Which of 9 chlorine-doped crystals attains a substitution energy of 2.7 eV, within a tolerance of 0.2 eV? Candidates are calculated in turn, at the r2SCAN level in the unnamed plane-wave code.

Earlier calculations give the distance to the site's neighbours of each candidate, as listed in the table below.

```json
[
  {"candidate": "CaCu2O3", "crystal structure": "Pmmn", "defect": "Cl-doped, cell of 48 atoms", "mean distance to neighbours (Å)": 2.1254},
  {"candidate": "Mg2ZnCd2S5", "crystal structure": "Imm2", "defect": "Cl-doped, cell of 30 atoms", "mean distance to neighbours (Å)": 2.6828},
  {"candidate": "Li2Se", "crystal structure": "antifluorite", "defect": "Cl-doped, cell of 48 atoms", "mean distance to neighbours (Å)": 2.7331},
  {"candidate": "Mg2GaCuSe4", "crystal structure": "I-42m", "defect": "Cl-doped, cell of 40 atoms", "mean distance to neighbours (Å)": 2.6957},
  {"candidate": "InCuSe2", "crystal structure": "I-42d", "defect": "Cl-doped, cell of 32 atoms", "mean distance to neighbours (Å)": 2.8219},
  {"candidate": "LuScAl2O6", "crystal structure": "P-3m1", "defect": "Cl-doped, cell of 30 atoms", "mean distance to neighbours (Å)": 2.1880},
  {"candidate": "Mg4P2Se", "crystal structure": "P4/mmm", "defect": "Cl-doped, cell of 28 atoms", "mean distance to neighbours (Å)": 2.7171},
  {"candidate": "Hf3TiC2N2", "crystal structure": "P4mm", "defect": "Cl-doped, cell of 32 atoms", "mean distance to neighbours (Å)": 2.5195},
  {"candidate": "Ca3SiO5", "crystal structure": "R3m", "defect": "Cl-doped, cell of 27 atoms", "mean distance to neighbours (Å)": 2.5776}
]
```

The choice is guided by earlier results for chlorine-doped crystals, in which the substitution energy is mostly lower where the distance to the site's neighbours is larger. We begin with Cl-doped Mg2ZnCd2S5, which gives 1.3 eV. Being too low, the result points towards a smaller distance to the site's neighbours. The choice falls on Cl-doped Hf3TiC2N2 (2.5195 Å), which gives 2.6 eV. This is the crystal that was sought, and the search ends after two runs.